# Searching crystals that contain aluminium for a target effective electron mass

We look for an effective electron mass of 0.38 mₑ, within 0.02 mₑ, among 16 crystals that contain aluminium. One crystal is calculated at a time. The method is r2SCAN+rVV10, and the program is VASP. The structures used here come from an earlier relaxation with PBE. For reference, the table gives the minimum direct gap of all candidates. The numbers are from earlier calculations.

| candidate | minimum direct gap (eV) |
|---|---|
| AlGa2P2N (Imm2) | 0.7 |
| AlGaInP3 (P3m1) | 1.4 |
| LuAl2BiO6 (P4/mmm) | 3.4 |
| ScAlGa2O6 (R3) | 4.4 |
| ScAlGa2N4 (Pm) | 3.1 |
| YAl4N5 (I4/m) | 3.3 |
| LuYAl2O6 (P4/mmm) | 3.7 |
| AlGa3P4 (R3m) | 2.0 |
| AlInCu2O4 (P2/m) | 1.3 |
| ScAlO3 (Cm) | 4.9 |
| LaYAl2O6 (P4/mmm) | 3.7 |
| AlGa4As5 (R3m) | 0.8 |
| LaLuAl2O6 (I-42m) | 4.3 |
| AlGa4P5 (R3m) | 2.1 |
| AlGa4N5 (R3m) | 2.2 |
| LuAlGa2Se6 (R3) | 0.7 |

The choice of candidate relies on earlier results for crystals that contain aluminium. In those results, the effective electron mass is mostly larger where the minimum direct gap is larger.

The first candidate is AlGa4N5. Its effective electron mass comes out as 0.19 mₑ.

The last result is too low. A larger minimum direct gap should help, so ScAlGa2N4 (3.1 eV) is calculated. It gives 0.26 mₑ.

A linear estimate from the last two results points to a minimum direct gap near 4.6 eV. The closest remaining candidate is ScAlGa2O6 (4.4 eV). Its result is 0.37 mₑ.

This crystal is the one that was searched for.